The question for this part of the work was which of 11 films that contain tantalum reaches a work function of 4.793 eV, within 0.050 eV. We answered it with r2SCAN calculations in the unnamed code, one candidate after another. As a starting point, the mean nearest-neighbour distance of each candidate, obtained in earlier calculations, is given in the table below.

```
candidate         crystal structure                     film  mean nearest-neighbour distance (Å)
TiTaCN(11-20)                   R3m                    4.6 Å                                 2.09
Ta8Au(110)                   I4/mmm                   20.4 Å                                 2.82
Hf13Ta2Si10(101)                  –   8 Å, Ta at the surface                                 2.59
TaW3Mo(010)                    Fmm2                    4.5 Å                                 2.60
TaNb3Ru4(010)                     –  12 Å, Nb at the surface                                 2.63
ZrTa2C3(10-10)                P-3m1                   11.0 Å                                 2.11
TaW2Mo(001)                       –   9 Å, Ta at the surface                                 2.69
TaMoCN(11-20)                 P-6m2                    9.0 Å                                 2.06
TaNbAsP(100)                   Imm2                    5.1 Å                                 2.48
TaAl3(100)                   I4/mmm                   15.3 Å                                 2.70
Y4TaN5(110)                      I4                   21.1 Å                                 2.22
```

Earlier results for films that contain tantalum show that those with a larger mean nearest-neighbour distance mostly also have a larger work function, and this was used to guide the choice of candidates.

The first candidate was TaNbAsP(100), whose work function came out as 4.706 eV.

The result was too low. We therefore chose a candidate with a larger mean nearest-neighbour distance, Hf13Ta2Si10(101) with 2.59 Å, and obtained 4.017 eV.

With Hf13Ta2Si10(101), the result moved away from the target instead of toward it, a reminder that the mean nearest-neighbour distance does not decide everything. The search continued. Since the value lay below the target, the next candidate was Ta8Au(110), which has a larger mean nearest-neighbour distance of 2.82 Å, and its calculation returned 4.817 eV.

This is the crystal that was sought, so the search ended here after three runs.